The biaxial strain in the (0001) plane at which HfSe2 (CdI2 type) attains a given in-plane stress

To determine the biaxial strain in the (0001) plane at which HfSe2 (CdI2 type) attains an in-plane stress of 2.83 GPa, within 0.40 GPa, a series of PBE+D3(BJ) calculations was carried out in GPAW 26.7.0. Calculations are available only at -3, -1.5, +1.5 and +3 %, so the search is confined to these settings.

The value obtained at -1.5 %, the starting point, is -2.26 GPa. It is known that more stretching needs more tensile stress. As the result so far was too low, the search continued with +1.5 %, yielding 2.00 GPa. The last step went in the right direction but not far enough, so the next calculation is made further on, at +3 %. It gives 3.77 GPa. Between +1.5 % and +3 %, two adjacent settings among those available, the result passes through the target of 2.83 GPa without either one falling within the tolerance. Of these, +1.5 % is closer, at 2.00 GPa, and linear interpolation suggests the target would be met at about +2.2 %.